Among 10 crystals that contain fluorine, the task is to find a crystal whose refractive index is 1.32 to within 0.01. The refractive index is calculated with PBE, in VASP 6.6.1, candidate by candidate. Below is the band gap of each candidate, taken from earlier calculations.

| candidate | band gap (eV) |
|---|---|
| CaMgF4 (P4/mmm) | 6.1 |
| Rb2PtF6 (P-3m1) | 2.5 |
| K2SiF6 (Fm-3m) | 7.2 |
| CaF2 (rutile) | 6.7 |
| NaBF4 (Cmcm) | 7.8 |
| LiInTl2F6 (Fm-3m) | 4.0 |
| CaCdF4 (R-3m) | 4.2 |
| K2GaAgF6 (Fm-3m) | 2.2 |
| Na2NiF6 (Fm-3m) | 1.5 |
| SrF2 (Pnma) | 7.0 |

Earlier results for crystals that contain fluorine show that those with a larger band gap mostly have a lower refractive index, which guides the choice. The search starts with CaCdF4, which gives 1.58. Above target. Next is K2SiF6, whose band gap is larger, at 7.2 eV. It returns 1.36. A straight line through the last two results puts the target at a band gap of about 7.7 eV. Of those left, NaBF4 comes nearest (7.8 eV) and gives 1.32. This crystal is the one sought, and the search ends.